# Finding the right band gap among crystals of space group Pm that contain nitrogen

Which of 13 crystals of space group Pm that contain nitrogen has a band gap of 1.273 eV, within 0.080 eV? We calculate the band gap with r2SCAN in VASP, one candidate at a time.

From earlier calculations, each candidate has a known mean nearest-neighbour distance. The table collects them.

```
candidate	mean nearest-neighbour distance (Å)
In6As4PN	2.4703
SiGe4SnN8	1.8171
NbMo3C2N2	2.1865
AlIn2AsN4	1.9494
AlIn5Sb4AsN	2.5147
Al6As4PN	2.2535
AlInB2N4	1.6144
Zr2CN	2.3120
La2Y2N3F3	2.3479
Ga6As4PN	2.2713
NbMoCN	2.1762
ZnAl2GeN4	1.8676
AlGa4In3N8	1.9665
```

To choose, we use what earlier results show for crystals of space group Pm that contain nitrogen. Those with a larger mean nearest-neighbour distance mostly have a smaller band gap.

First up is Al6As4PN, with a band gap of 0.252 eV. The result is too low. We move to a smaller mean nearest-neighbour distance and take AlIn2AsN4 (1.9494 Å). It gives 0.299 eV. That is too low. So next we pick a crystal with a smaller mean nearest-neighbour distance: AlInB2N4, at 1.6144 Å. It gives 1.293 eV. So the search ends here, after three runs. This is the crystal we wanted.